Sequential PBE calculations in VASP are used to identify, among 13 crystals of space group Amm2, a crystal with a net spin moment per atom of 1.814 μB within 0.070 μB. For each candidate, the density of states near the Fermi level is available from earlier calculations and is given in the table below.

| candidate | DOS within 0.2 eV of the Fermi level (states/eV per atom) |
|---|---|
| Zn2CdCuO4 | 0.45 |
| MnFeNi3Pd3 | 0.70 |
| Mg2ZnCuO4 | 0.47 |
| TiAl2CoPt2 | 0.75 |
| FeCo9 | 0.94 |
| Ca2NbFeO6 | 0.27 |
| Fe2CoNiPd2 | 0.80 |
| Fe3CoNiPt | 0.90 |
| TaCr2CN2 | 0.42 |
| NbVTe5 | 0.52 |
| MnFeCoPd | 0.85 |
| Zr3CoPd2Ge3 | 0.64 |
| HfTiFe2H2 | 0.77 |

Previous results for crystals of space group Amm2 establish a tendency for the net spin moment per atom to be larger where the density of states near the Fermi level is higher. The search makes use of this.

1. Initial candidate: Zn2CdCuO4, with 0.111 μB.
2. The value falls short of the target. Fe3CoNiPt, whose density of states near the Fermi level is higher at 0.90 states/eV per atom, is calculated next. It gives 1.770 μB.

As this result lies within tolerance of the target value, this crystal is the one sought.